# Crystals that contain aluminium: crystal with a given effective electron mass

We seek, among 10 crystals that contain aluminium, one whose effective electron mass is 0.38 mₑ within 0.03 mₑ, calculating the effective electron mass of one candidate at a time with SCAN in VASP. The geometries used here come from a relaxation with PBEsol.

Earlier calculations give the following values of band gap for the candidates.

| candidate | structure | band gap (eV) |
|---|---|---|
| ScAlGaN3 | P3m1 | 1.794 |
| Al2GaN3 | P3m1 | 3.372 |
| TaNbAl2O8 | Cm | 4.119 |
| Zn6AlGa2BN8 | P1 | 1.008 |
| YSc2AlN4 | Pmmm | 0.629 |
| Al2Ga3InN6 | P3m1 | 1.178 |
| ScAlO3 | Cm | 4.585 |
| AlGa2InO6 | P-3m1 | 2.734 |
| Y3Al2InN6 | P3m1 | 1.569 |
| LaYAl2O6 | I-42m | 4.216 |

Among crystals that contain aluminium, a larger band gap has mostly gone with a larger effective electron mass in earlier results. The choice of candidate follows this trend. For Al2Ga3InN6, the first candidate, the effective electron mass is 0.21 mₑ. Since the last result is too low, the next candidate has a larger band gap: Y3Al2InN6, at 1.569 eV, giving 0.25 mₑ. Linear estimate from the last two results: band gap about 2.840 eV. Closest remaining candidate: AlGa2InO6, at 2.734 eV. Result: 0.27 mₑ. Below the target, so the choice moves to a larger band gap. Al2GaN3 (3.372 eV) gives 0.30 mₑ. Too low. Next candidate, larger in band gap: TaNbAl2O8 (4.119 eV), with 1.50 mₑ. After five runs, the search ends without a match. The results and the search rule place the required band gap between 3.372 eV and 4.119 eV, and none of the untried candidates falls in that range. The nearest value obtained is Al2GaN3's, 0.30 mₑ.